## Which of the crystals of space group F222 has the required transverse speed of sound

Among 13 crystals of space group F222, we want the one whose transverse speed of sound lies within 0.100 km/s of 3.046 km/s. We calculate the transverse speed of sound for one candidate at a time with PET-OMat-S, using UPET.

The table below lists the volume per atom of each candidate, taken from earlier calculations.

```
candidate   volume per atom (Å³)
TiWSi2Ge2                   14.7
ZnCdSb4                     30.7
TiWSi4                      13.9
TiNbSi4                     14.5
VSiGe                       13.8
ZnCdBi4                     33.9
HfSiGe                      17.1
TiTaSi4                     14.4
ZnCdAs4                     24.5
ZnCdP4                      21.0
VMoSi2Ge2                   14.2
Mg2ZnCd2Ni                  18.4
TiTaSi2Ge2                  15.4
```

We rely on a trend seen earlier for crystals of space group F222: where the volume per atom is larger, the transverse speed of sound is mostly lower. This helps decide which candidate comes next.

Run 1: TiWSi4, giving 4.274 km/s. To bring the value down toward the target, we try a larger volume per atom. ZnCdP4, at 21.0 Å³, gives 2.720 km/s. According to a straight line through the two most recent results, the target corresponds to a volume per atom of about 19.5 Å³. The candidate closest to this value is Mg2ZnCd2Ni, with 18.4 Å³, and it produces 1.869 km/s. The result for Mg2ZnCd2Ni moved away from the target, against the rule of thumb, so volume per atom is not all that counts. The search continues. To bring the value up toward the target, we try a smaller volume per atom. VMoSi2Ge2, at 14.2 Å³, gives 4.025 km/s. The last two results, joined by a straight line, indicate a volume per atom of about 16.1 Å³. The next candidate is therefore TiTaSi2Ge2, whose volume per atom of 15.4 Å³ is closest, and the calculation gives 3.606 km/s. That is above the target, so the next candidate should have a larger volume per atom: HfSiGe, whose volume per atom is 17.1 Å³. It gives 3.050 km/s. This crystal meets the target of 3.046 km/s within the tolerance, so it is the one we were looking for, found after six runs.